The question is at which pressure the lattice parameter a of TiTaNbN3 (P3m1) reaches 3.0195 Å, within 0.0010 Å. We answer it with PBEsol calculations in VASP. Only the settings 0, 3, 6 and 9 GPa can be used here, so any value in between has to be judged from these runs.

A first calculation at 0 GPa returns 3.0388 Å.
The current value is too high, and pressure usually shortens the lattice parameters. This points to 3 GPa as the next setting. The run gives 3.0293 Å.
Drawing a straight line through the last two results, the target falls at about 6.1 GPa. The nearest setting we can use is 6 GPa. It gives 3.0202 Å.
That result is close enough to the target, and the search ends.

The table below lists all runs described above, in the order in which they were made.

| pressure (GPa) | a (Å) |
|---|---|
| 0 | 3.0388 |
| 3 | 3.0293 |
| 6 | 3.0202 |